## Tuning the mean nearest-neighbour distance of InBrO (Pmmn) by strain along [010] under uniaxial stress

This search concerned the strain along [010] under uniaxial stress needed for InBrO (Pmmn) to reach a mean nearest-neighbour distance of 2.3470 Å, within 0.0020 Å. The mean nearest-neighbour distance was calculated with vdW-DF-cx, using SIESTA 5.4.2. Runs could be performed only at 0, +1.5, +3 and +4.5 %.

The search began at +3 %, which gave 2.3734 Å. Because stretching a crystal usually moves its atoms apart, and the value obtained so far was too high, the appropriate next setting was 0 %. It gave 2.3459 Å. The search was therefore finished, having reached 2.3470 Å within the tolerance. Interpolation between the runs put the setting for exactly 2.3470 Å at about +0.12 %.